# Selecting a crystal by density among crystals that contain oxygen

Target: a density of 3.26 g/cm³ within 0.20 g/cm³. Candidates: 14 crystals that contain oxygen. Calculations: r2SCAN, the unnamed code, one at a time.

Each candidate, with its mean atomic mass, which is already known:

| candidate | structure | mean atomic mass (u) |
|---|---|---|
| BaZrGa2O6 | P4/mmm | 46.4 |
| TaNbGa2O8 | P2 | 45.1 |
| Mg2SnO4 | Imma | 33.0 |
| Zr3NbO8 | I4/mmm | 41.2 |
| Si4Ge3CO16 | C2 | 24.9 |
| TiSi2O6 | C2 | 22.2 |
| Zr2TiSnO8 | I-42m | 39.8 |
| InPO4 | Cmmm | 35.0 |
| YNbO4 | P-4m2 | 41.0 |
| Sc2Sn2O7 | C2/m | 39.9 |
| BiPO4 | Pbcn | 50.7 |
| MgZnO2 | P-3m1 | 30.4 |
| BaSrFe6O8 | Immm | 43.0 |
| LiBiO3 | R-3c | 52.8 |

Among crystals that contain oxygen, a higher mean atomic mass has mostly gone with a higher density in earlier results. The choice of candidate follows this trend.

1. For BiPO4, the first candidate, the density is 6.87 g/cm³.
2. Since the last result is too high, the next candidate has a lower mean atomic mass: MgZnO2, at 30.4 u, giving 5.31 g/cm³.
3. The result exceeds the target. Next: TiSi2O6, whose mean atomic mass is lower (22.2 u). Result: 2.58 g/cm³.
4. The last two results, joined by a straight line, place the target near a mean atomic mass of 24.2 u. Si4Ge3CO16, with 24.9 u, comes nearest and gives 3.12 g/cm³.

The target is 3.26 g/cm³, and this crystal meets it. Total: four runs.